### Screening crystals of three elements for Young's modulus

Exercise: which of 12 crystals of three elements has a Young's modulus of 305 GPa, within 10 GPa? The Young's modulus is calculated one candidate at a time with PET-OMat-S in UPET. The volume per atom of each candidate is known from earlier calculations and is listed below.

| candidate | structure | volume per atom (Å³) |
|---|---|---|
| Mg3PbSe4 | Pm-3m | 23.76 |
| Mn2PdPt | Pmmm | 15.10 |
| CaZn3Pd2 | Cmmm | 17.89 |
| Cr4MoN5 | P-6m2 | 8.53 |
| Ca3Y3Sn2 | Pmmm | 29.90 |
| HfAlCu | half-Heusler | 17.88 |
| CaLiGa | P-6m2 | 23.53 |
| HgPb3Te4 | Pm-3m | 34.01 |
| Ti3TaO8 | Cmmm | 11.08 |
| CoNi2B3 | C2/m | 7.95 |
| Sn4Se3S5 | R3m | 25.59 |
| ScInN2 | Pm | 12.28 |

Earlier results for crystals of three elements show that those with a larger volume per atom mostly have a lower Young's modulus. This guides the choice of the next candidate. For CaZn3Pd2, the first candidate, the calculation gives 98 GPa. The result falls short of the target. We therefore choose CoNi2B3, whose volume per atom is smaller (7.95 Å³), and obtain 304 GPa. The condition is satisfied, and the search is complete after two runs.